# Picking out a crystal with the right volume per atom from crystals that contain zirconium

Here we search among 15 crystals that contain zirconium for a volume per atom of 25.922 Å³. A result within 0.400 Å³ counts as a match. We calculate the candidates one after another with r2SCAN+rVV10 in the unnamed code.

The following table gives the mean atomic mass of each candidate. These values are known before the search begins.

```
candidate	mean atomic mass (u)
SrZrSnPbO6 (F-43m)	60.1
Ba2ZrTiO6 (Fm-3m)	51.0
Zr2TaSiC4 (P3m1)	54.9
ZrMo3N4 (P-3m1)	54.4
ZrHfSiGeO8 (I-4)	41.5
ZrHfSi2O8 (I-4m2)	37.8
ZrCdBr2O2 (P4mm)	65.9
ZrPtS4 (C2/m)	69.1
ZrSnSe4 (P-3m1)	87.6
ZrCoGe2 (P4/nmm)	73.9
ZrTiCo2P2 (P-4m2)	53.2
BaZr2PbO6 (Pmm2)	62.3
ZrHf2Pb3O9 (Pmm2)	80.9
ZrHfSi2SeS (P4mm)	72.8
ZrMoS4 (P-6m2)	52.6
```

Let us use what is already known about crystals that contain zirconium. For these crystals, earlier results show that a higher mean atomic mass mostly comes with a larger volume per atom, and this helps us decide which candidate to try.

The first candidate is ZrHf2Pb3O9. Its volume per atom comes out as 14.253 Å³. Too low, so next comes ZrSnSe4 with a higher mean atomic mass of 87.6 u, giving 25.975 Å³. This falls within the tolerance, so the search is complete after two runs, and this crystal is our answer.